We seek, among 12 crystals that contain titanium, a crystal with a density of states near the Fermi level of 0.8 states/eV per atom. A deviation of 0.1 states/eV per atom is accepted. Each candidate is calculated separately with PBE, using VASP.

We begin with known results. Earlier calculations provide the volume per atom of each candidate, as listed below.

| candidate | structure | volume per atom (Å³) |
|---|---|---|
| TiTa2NbC4 | P2/m | 11.001 |
| TiIrO4 | I-4m2 | 12.287 |
| Ti2V2WMo | C2/m | 16.010 |
| TiTa2CN2 | Amm2 | 11.599 |
| Ti3AlB | Pm-3m | 15.565 |
| TiAl2 | I4/mmm | 16.265 |
| Ti3Nb2C2N3 | R3m | 10.315 |
| TiSiN | I-4m2 | 11.420 |
| TiCr2Ge6 | C222 | 14.889 |
| Ti2WMoCN | Imm2 | 12.695 |
| Sc2TiAlO6 | P4/mmm | 10.604 |
| TiTaNb2 | P4mm | 17.856 |

The choice is guided by a trend. For crystals that contain titanium, those with a larger volume per atom mostly show a higher density of states near the Fermi level. The first candidate is Ti3Nb2C2N3. Its density of states near the Fermi level comes out as 0.4 states/eV per atom. The value is too low. A larger volume per atom is called for, so Ti2WMoCN comes next (12.695 Å³). The result is 0.8 states/eV per atom. This crystal meets the requirement, and the search ends.